## Search for the pressure at which ZrH2 (I4/mmm) reaches a given basal-plane product of resistivity and mean free path

Task: find the pressure at which the basal-plane product of resistivity and mean free path of ZrH2 (I4/mmm) reaches 20.1 ×10⁻¹⁶ Ω m², within 0.1 ×10⁻¹⁶ Ω m². Each run calculates the basal-plane product of resistivity and mean free path with PBEsol in Quantum ESPRESSO. The available settings are 0, 4, 8 and 12 GPa. Runs at other settings are not possible.

A first run at 0 GPa yields 20.3 ×10⁻¹⁶ Ω m². The value from the first run, made at an end of the range, is too high. The settings left all lie on one side. The next run uses 4 GPa and yields 20.0 ×10⁻¹⁶ Ω m². That is close enough to 20.1 ×10⁻¹⁶ Ω m², and no further runs are made. Interpolated setting for exactly 20.1 ×10⁻¹⁶ Ω m²: about 2.67 GPa.